Which of these 12 crystals that contain molybdenum reaches a mean nearest-neighbour distance of 2.5793 Å, to within 0.0200 Å? To find out, we run r2SCAN+D3(BJ) calculations in VASP, one crystal after another.

We already have the mean atomic mass of all candidates. Here it is:

```
candidate,structure,mean atomic mass (u)
Mo3TeSe5,Cm,90.03
Mo2TeSeS2,P3m1,77.10
W2MoS6,P3m1,72.89
TaWMo2S8,Cm,67.76
W2Mo2Se3S5,Cm,79.73
MoF6,Pnma,29.99
Mo4Te3Se5,Pm,96.79
Mo4SeS7,Cm,57.27
TaMoS4,C2/m,67.52
ReMoS4,R3m,68.40
TaMoSe4,Cm,98.80
Mo2N,R-3m,68.64
```

For crystals that contain molybdenum, earlier calculations suggest that mean atomic mass and mean nearest-neighbour distance tend to rise together. The choice of the next candidate follows this trend. The first candidate is W2Mo2Se3S5, and its mean nearest-neighbour distance comes out at 2.4295 Å. Too low, so we pick a candidate with a higher mean atomic mass. Mo4Te3Se5 has 96.79 u and gives 2.5745 Å. This crystal meets the target within the tolerance. The search took two runs in total.